The target is a volume per atom of 16.02 Å³ for SiO2 (Fd-3m), within 0.02 Å³. The setting to vary is the biaxial strain in the (111) plane. Each run uses non-SCC DFTB in DFTB+. The available settings are -1, -0.5, 0, +0.5 and +1 %, and no others.

Start at 0 %. The result is 16.22 Å³. So far the value is too high. Since stretching a crystal usually gives it more volume, we move to -1 %. The result is 16.02 Å³. The value lies within the tolerance, so we stop.